Which of 10 crystals of space group C2/m has a band gap of 5.959 eV, within 0.200 eV? To answer this, the band gap is computed with PBE0@PBE, using GPAW, for one candidate at a time. Structural relaxation was done separately, with PBE, before the properties were calculated. The following table gives the known mean atomic mass of every candidate.

```
candidate	mean atomic mass (u)
Mg5ZnO6	24
Na2ZnSnO4	37
Ta2O5	63
Sr2TaInN4	66
CdSn2O3	66
Ba2SO5	48
Pb6SeS5	124
TaNO	70
Pb6Te3Se2S	151
LaLuO3	72
```

For crystals of space group C2/m, earlier results show a general trend: where the mean atomic mass is higher, the band gap is mostly smaller. This trend guides the choice. The calculation for Na2ZnSnO4, the first candidate, gives 3.977 eV. The value falls short of the target. The next choice is Mg5ZnO6, which has a lower mean atomic mass of 24 u, and the calculation gives 5.938 eV. The search is complete: Mg5ZnO6 gives 5.938 eV, close enough to 5.959 eV, after two runs.